I want to find the biaxial strain in the (001) plane at which AlCu3Ag3Sn (Pm) has a density of 8.277 g/cm³, within 0.010 g/cm³. For this, I run PBE calculations in the unnamed plane-wave code. The protocol allows runs at 0, +1.2, +2.4 and +3.6 % and at no other settings.

I start at 0 %. The result is 8.519 g/cm³. So far the value is too high. It is known that stretching a crystal usually lowers its density. I therefore choose +2.4 % as the next setting and obtain 8.377 g/cm³. From a straight line through the last two results, I expect the target near +4.1 %. At +3.6 %, the nearest setting I can use, the result is 8.271 g/cm³. The result lies within the tolerance. I end the search after three runs.